The question is which biaxial strain in the plane normal to [001] gives ZnS (wurtzite) a shortest interatomic distance of 2.331 Å, within 0.002 Å. It was answered by calculations with PBE in the unnamed plane-wave code. Calculations are available only at the following settings: -2.15, 0, +0.45, +0.59, +3.15 and +3.88 %.

The search begins at 0 %, which gives 2.357 Å. The value so far is too high. Since stretching a crystal usually moves its atoms apart, the next setting to try is -2.15 %, which gives 2.330 Å. This is within the tolerance of the target, so the search stops here after two runs. By interpolation between the runs, the value would equal 2.331 Å at roughly -2.070 %.